Screening crystals that contain molybdenum by density

Among 15 crystals that contain molybdenum, we want one whose density is 13.668 g/cm³, within 0.300 g/cm³. The density is calculated for each candidate in turn, with EAM in LAMMPS.

Each candidate's mean atomic mass is known beforehand and is listed here.

| candidate | structure | mean atomic mass (u) |
|---|---|---|
| WMo | P4/mmm | 139.9 |
| TaW14Mo | I-42m | 178.2 |
| TaW5Mo2 | Pm | 161.5 |
| TiMo4 | Fmmm | 86.3 |
| WMo3 | Cmmm | 117.9 |
| Al2CoPtMo12 | Fm-3 | 91.2 |
| Fe8W3Mo | P3m1 | 91.2 |
| AlMo3 | Immm | 78.7 |
| W3Mo | Immm | 161.9 |
| CuPtMo6 | Pm-3 | 104.3 |
| TiPt4Mo | F-43m | 154.0 |
| Ta2Co3Mo3 | Amm2 | 103.3 |
| W3Mo2 | R-3m | 148.7 |
| TiMo7 | C2/m | 89.9 |
| W3Mo5 | P2/m | 128.9 |

For crystals that contain molybdenum, earlier results point to a trend: the mean atomic mass and the density mostly rise together. So a higher mean atomic mass suggests a higher density, and we pick accordingly. We start with Al2CoPtMo12. Its density is 9.433 g/cm³. Below target, so on to W3Mo5, where the mean atomic mass is higher (128.9 u). It gives 13.527 g/cm³. This is the crystal we were looking for, so the search stops after two runs.